At what strain along [11-20] under uniaxial stress does the band gap of MgCdS2 (P3m1) reach 3.66 eV, within 0.01 eV? We answer this with PBE0@PBE calculations in GPAW. The crystal structures had been relaxed with PBEsol before these calculations. Runs are limited to -3, -2, -1 and 0 %, and no intermediate settings are available.

The first run, at -3 %, gives 3.59 eV. At the extreme setting used first, the value was too low. Settings on one side are therefore the only ones left, and -1 % was tried next. It gave 3.66 eV. With this, the target of 3.66 eV is met within the tolerance, and the search stops here.